The question is which of 11 crystals that contain fluorine reaches a volume per atom of 16.825 Å³, give or take 0.500 Å³. Each candidate gets its own PBE calculation in VASP.

The table below gives the mean atomic mass for all candidates, known in advance.

```json
[
  {"candidate": "BaLiGaF6", "structure": "P-31c", "mean atomic mass (u)": 36.4},
  {"candidate": "Cs2GaAgF6", "structure": "Fm-3m", "mean atomic mass (u)": 55.7},
  {"candidate": "LiMgF3", "structure": "Cmcm", "mean atomic mass (u)": 17.6},
  {"candidate": "Ba2Hf2N3F3", "structure": "P4mm", "mean atomic mass (u)": 73.1},
  {"candidate": "CdSnF6", "structure": "R-3", "mean atomic mass (u)": 43.1},
  {"candidate": "CsRbF2", "structure": "P4/mmm", "mean atomic mass (u)": 64.1},
  {"candidate": "AlFeF5", "structure": "Immm", "mean atomic mass (u)": 25.4},
  {"candidate": "InHF2", "structure": "P4/mmm", "mean atomic mass (u)": 38.5},
  {"candidate": "Sb4As2PNF2", "structure": "Cm", "mean atomic mass (u)": 72.0},
  {"candidate": "Ca3MgF8", "structure": "Cmmm", "mean atomic mass (u)": 24.7},
  {"candidate": "LiScF4", "structure": "R-3m", "mean atomic mass (u)": 21.3}
]
```

Here's a helpful pattern: among crystals that contain fluorine, the mean atomic mass and the volume per atom tend to rise together. A higher mean atomic mass mostly means a larger volume per atom. We begin with AlFeF5 and get a volume per atom of 12.228 Å³. This is too low. A crystal with a higher mean atomic mass is next. This is CdSnF6, with a mean atomic mass of 43.1 u. It gives 16.670 Å³. So this is the crystal we were looking for.